BAs (wurtzite): choosing the share of B replaced by Ga to obtain a given band gap

We seek the share of B replaced by Ga at which BAs (wurtzite) attains a band gap of 0.687 eV, within 0.030 eV, using PBEsol calculations in Quantum ESPRESSO 7.5. Calculations are, however, available only at 0, 33.3, 66.7, 83.3 and 100 %, so the answer must be drawn from these settings alone.

At 0 %, the calculation yields 1.012 eV. 66.7 % is taken next, because the first run, made at the outermost setting, returned a value that was too high and so left only one direction open. The value at 66.7 % is 0.677 eV. As this is within the tolerance of the target, the search is complete, having required two runs in all.